At which number of layers does the minimum direct gap of GeBiTe3 (P-31m) come to 0.81 eV? The answer is found by calculations with r2SCAN+D3(BJ)-ATM in the unnamed code. A deviation of up to 0.04 eV is accepted. The available settings are limited to 1, 2, 3 and 4 layers.

At 3 layers, the first run gives 0.95 eV.

Since the value is too high, the setting has to change. Which way to change it is unknown after one run. The run at 4 layers gives 0.83 eV. The result matches the target of 0.81 eV within the tolerance. No further runs are needed.